I want to find which of 8 crystals that contain tin has an estimated Vickers hardness of 4.86 GPa, within 0.10 GPa. I calculate the estimated Vickers hardness for one candidate at a time with GFN1-xTB in tblite 0.8.0. Here is the volume per atom of each candidate, as known from earlier work:

| candidate | volume per atom (Å³) |
|---|---|
| Si4SnC5 (Imm2) | 11.61 |
| Si10GeSn5 (P2) | 24.37 |
| Si2GeSn3 (I-4m2) | 27.73 |
| Si5Ge6Sn (Pmm2) | 23.79 |
| Si4Ge3Sn (P-43m) | 23.98 |
| Ge3Sn (Fmm2) | 27.25 |
| GeSn (P-3m1) | 28.55 |
| Si5GeSn2 (Cm) | 24.30 |

Among crystals that contain tin, a larger volume per atom has mostly gone with a lower estimated Vickers hardness in earlier results, so I let that guide the choice. Starting with Si10GeSn5, I get an estimated Vickers hardness of 4.05 GPa. Below target. Next candidate: Si5Ge6Sn, volume per atom 23.79 Å³, which is smaller. It gives 5.45 GPa. The result is above the target, so I picked Si5GeSn2, with a larger volume per atom of 24.30 Å³. Result: 4.61 GPa. The result is below the target, so I picked Si4Ge3Sn, with a smaller volume per atom of 23.98 Å³. Result: 5.14 GPa. The search turns up nothing further. What I have so far, together with the rule behind the search, places the wanted volume per atom between 23.98 Å³ and 24.30 Å³. I have no untried candidate in that range. My closest result remains 4.61 GPa, for Si5GeSn2.